Using VASP at the r2SCAN level, I search 11 crystals that contain gallium for a minimum direct gap of 1.95 eV, with a tolerance of 0.20 eV, calculating one candidate at a time. All structures were relaxed with PBE prior to the calculations reported here. For guidance, the table below gives the known mean atomic mass of each candidate.

| candidate | structure | mean atomic mass (u) |
|---|---|---|
| YSc2Ga2N5 | R-3m | 38.8 |
| YScGa2N4 | R3m | 41.2 |
| YGaO3 | R-3c | 41.3 |
| AlGaO3 | R-3 | 28.9 |
| AlGaIn2As4 | Pm | 78.3 |
| Ga3InN4 | C2/m | 47.5 |
| Ga3In4BN8 | Pm | 49.5 |
| SrYGaO4 | I4mm | 44.3 |
| AlGaIn2N4 | Pm | 47.8 |
| YGa4N5 | Immm | 43.8 |
| Al3GaIn2P6 | Cm | 47.2 |

For crystals that contain gallium, earlier results indicate that the minimum direct gap is mostly smaller where the mean atomic mass is higher. This guides my choice.

A first calculation for SrYGaO4 yields 4.73 eV. Too high. A crystal with a higher mean atomic mass comes next, namely AlGaIn2As4 at 78.3 u, which gives 0.47 eV. Too low. A crystal with a lower mean atomic mass comes next, namely Ga3In4BN8 at 49.5 u, which gives 0.66 eV. The value lies below the target, so I select Al3GaIn2P6, with a lower mean atomic mass of 47.2 u. I find 1.98 eV. The value agrees with 1.95 eV within the tolerance, so this crystal is the answer to the search.